**Biaxial strain in the (0001) plane and the band gap of In4Se3S (P3m1)**

This section determines the biaxial strain in the (0001) plane at which the band gap of In4Se3S (P3m1) reaches 0.51 eV, within 0.02 eV. The question is answered by calculations with PBEsol+D3(BJ) in GPAW. Structural relaxation preceded these calculations and was performed with PBE+D3(BJ). Calculations can be performed only at the following settings: -2, -1, 0 and +1 %.

The search begins at 0 %, where the result is 0.35 eV. The value falls short of the target, but one run gives no indication of the direction to take. A second run at -1 % gives 0.52 eV. This value lies within the tolerance, and the search concludes.